Looking through crystals that contain aluminium for the right transverse speed of sound

The question was which of these 12 crystals that contain aluminium reaches a transverse speed of sound of 3.5 km/s, give or take 0.1 km/s. I worked through them one by one with PBEsol in the unnamed plane-wave code.

For each candidate, the volume per atom is known from calculations done before:

| candidate | volume per atom (Å³) |
|---|---|
| YMnAl (P4/nmm) | 19.723 |
| AlRu2Mo (P4/mmm) | 13.877 |
| Al3Ni2Ru (P4/mmm) | 12.276 |
| AlI (NiAs type) | 31.863 |
| Al5InSbAs4P (Cm) | 24.124 |
| Al2PtRh (C2/m) | 14.244 |
| LuSc2AlO6 (P-6m2) | 11.841 |
| AlAs (wurtzite) | 22.837 |
| Al3Co2 (P-3m1) | 13.310 |
| Mg3Al (Cu3Au type) | 20.660 |
| TiAl5Ru6 (Cmmm) | 13.345 |
| NaZn2AlTe4 (I-42m) | 30.679 |

Among crystals that contain aluminium, a larger volume per atom has mostly gone with a lower transverse speed of sound in earlier results. I let that steer which candidate to try.

I began with Al2PtRh and found a transverse speed of sound of 2.6 km/s.

Too low. Next I took LuSc2AlO6, whose volume per atom is smaller (11.841 Å³), and got 3.5 km/s.

So this is the crystal I was looking for, and I stopped after two runs.